**Search over biaxial strain in the (001) plane for a target volume per atom in Cs2Nb2I3Br3 (Amm2)**

At which biaxial strain in the (001) plane does the volume per atom of Cs2Nb2I3Br3 (Amm2) come to 32.245 Å³, within 0.030 Å³? Calculations with LDA in VASP give the answer. Results can be looked up for the settings -1, -0.5, 0, +0.5 and +1 %, but not for any intermediate setting.

Starting at -1 %, we obtain 32.079 Å³. Given that the value is too low and that stretching a crystal usually gives it more volume, the appropriate next setting is -0.5 %. It yields 32.243 Å³. Since this is within the tolerance, the search is complete.